## Selection by volume per atom among crystals that contain hafnium

Target for this search: a volume per atom of 29.18 Å³, within 0.70 Å³, among 14 crystals that contain hafnium. The candidates are calculated one by one with PBE in VASP. For all candidates, the mean atomic mass is available in advance. The values are as follows.

```
candidate,mean atomic mass (u)
HfSeS4 (P4/mmm),64
Hf3B2 (Pm-3m),111
HfSi4 (I4/mmm),58
HfTiH6 (R-3m),29
HfN2 (fluorite),69
HfN (wurtzite),96
Hf2F3 (Pm-3m),83
HfO3 (Fm-3m),57
CaHfAs2 (P-3m1),92
Hf4F3 (P-43m),110
Hf4Br (R-3m),159
Mg3Hf (Cu3Au type),63
ZrHfSe3 (P3m1),101
HfNbTe4 (P-6m2),130
```

Earlier results for crystals that contain hafnium show that those with a higher mean atomic mass mostly have a larger volume per atom. This trend guides the choice of candidates here.

First, HfN2 was calculated, giving 11.57 Å³. The value lies below the target. The next calculation was for Hf4Br, which has a higher mean atomic mass (159 u), and the result was 29.42 Å³. The result matches the target of 29.18 Å³, so this is the crystal that was looked for. The search took two runs.